# Setting the band gap of SiO2 (P3_121) through the pressure

We determine the pressure for which the band gap of SiO2 (P3_121) comes to 6.286 eV, within 0.030 eV, by a sequence of calculations with LDA in VASP. At settings other than 0, 3, 6, 9 and 12 GPa, no runs could be done.

The calculation at 0 GPa serves as a starting point and gives 5.764 eV. The value from the first run is too low, and that run used the extreme setting. Accordingly, the search continues on the one remaining side with 6 GPa, which gives 6.179 eV. The change was in the right direction but insufficient, so the setting is moved further to 12 GPa. This gives 6.414 eV. A straight line fitted through the two latest points meets the target near 8.7 GPa. The closest setting available, 9 GPa, yields 6.306 eV. Since this value satisfies the tolerance, the search terminates after four runs.